This search looks for the thickness of a film with (001) faces at which the surface energy of TiAu2 (I4/mmm) comes to 1.711 J/m², within 0.010 J/m². Each run uses PBEsol in VASP 6.6.1. Only the values 4.2, 8.5, 12.7 and 16.9 Å can be sampled in the calculations.

The starting point is 16.9 Å. It gives 1.956 J/m². Run one used the outermost setting, and the value came out too high. The remaining settings are all on one side. The search moved to 12.7 Å. This run gave 1.952 J/m². The last change helped but fell short. At 8.5 Å, further along, the result is 1.932 J/m². Not far enough yet. Continuing in the same direction, the run at 4.2 Å gives 1.712 J/m². This result lies close enough to the target of 1.711 J/m². The search stops after four runs.